## Locating the thickness of a film with (110) faces at which ZrN (rock salt) reaches the wanted work function

Goal: find the thickness of a film with (110) faces at which the work function of ZrN (rock salt) reaches 2.99 eV, within 0.02 eV. We run PBE calculations in VASP. The only settings we can calculate are 4.9, 6.5, 8.1 and 9.8 Å.

We start at 9.8 Å and get 2.76 eV. The first run uses a setting at the edge of the range and falls short. With settings left on one side only, the search moves to 8.1 Å, which yields 2.94 eV. We continue in the same direction, to 4.9 Å, since the last step falls short. Result: 3.16 eV. Since the results at 4.9 Å and 8.1 Å bracket the target, we try 6.5 Å, which lies in between, and get 2.98 eV. That lies close enough to 2.99 eV, and the search ends after four runs.